To identify, among 10 films with (11-20) faces, a crystal with an ionisation energy of 6.1 eV to within 0.1 eV, r2SCAN calculations in VASP are carried out for one candidate after another. The geometries used here are those obtained from an earlier relaxation with PBEsol. From earlier work, the band gap is available for each of the candidates, and is collected in the following table.

| candidate | crystal structure | film | band gap (eV) |
|---|---|---|---|
| MnTe(11-20) | wurtzite | 8.9 Å | 0.76 |
| Al2CS(11-20) | R3m | 6.9 Å | 1.40 |
| Si2GeSn(11-20) | P3m1 | 6.1 Å, H-capped | 2.11 |
| ZnSnBi2(11-20) | R3m | 4.6 Å | 0.44 |
| MgZnSeS(11-20) | R3m | 10.0 Å | 2.88 |
| Ga2SbAs(11-20) | R3m | 4.2 Å | 1.46 |
| In2PN(11-20) | R3m | 3.8 Å | 1.78 |
| Al2PN(11-20) | R3m | 3.4 Å | 3.14 |
| SiGe2Sn(11-20) | R3m | 8.2 Å, H-capped | 1.33 |
| Zn4TeS3(11-20) | P3m1 | 7.8 Å | 2.52 |

For films with (11-20) faces, previous results indicate that the ionisation energy tends to be higher when the band gap is larger. This tendency informs which candidate is tried.

1. Starting with Zn4TeS3(11-20), one obtains an ionisation energy of 5.7 eV.
2. Being too low, the result points towards a larger band gap. The choice falls on Al2PN(11-20) (3.14 eV), which gives 6.1 eV.

This is the crystal that was looked for, and no further candidates need be examined.